The formation energy of crystals that contain sodium and a search for a target value

There are 9 crystals that contain sodium to choose from, and the one wanted has a formation energy of -1.76 eV/atom, to within 0.05 eV/atom. Its formation energy is found by calculations with PBEsol in the unnamed plane-wave code, done for one candidate after another. The following table shows the mean nearest-neighbour distance of the candidates, which is known from earlier calculations.

| candidate | structure | mean nearest-neighbour distance (Å) |
|---|---|---|
| NaNi2 | cubic Laves | 2.569 |
| NaHf2BiO6 | R3 | 2.108 |
| NaAgTe | P4/nmm | 2.978 |
| Na2SnO3 | C2/c | 2.178 |
| Na5In3O4 | C2/m | 2.319 |
| Na3ScAs2 | Cmmm | 2.764 |
| Na3SbSe4 | I-43m | 2.705 |
| KNa2SbS4 | I-42m | 2.595 |
| NaCuSe | P4/nmm | 2.658 |

Earlier results for crystals that contain sodium show that those with a larger mean nearest-neighbour distance mostly also have a higher formation energy. This was used to guide the choice of candidates. The search starts with NaCuSe, which gives -0.58 eV/atom. The result lies above the target, so Na5In3O4 is tried next, as its mean nearest-neighbour distance is smaller (2.319 Å). It gives -0.98 eV/atom. Since the result is above the target, a crystal with a smaller mean nearest-neighbour distance is chosen next. This is NaHf2BiO6, whose mean nearest-neighbour distance is 2.108 Å, and it gives -2.69 eV/atom. The last two results give a straight line. The target lies at a mean nearest-neighbour distance of about 2.223 Å. Of the candidates left, Na2SnO3 is closest (2.178 Å). It gives -1.78 eV/atom. Since this lies within the tolerance, this crystal is the one being searched for.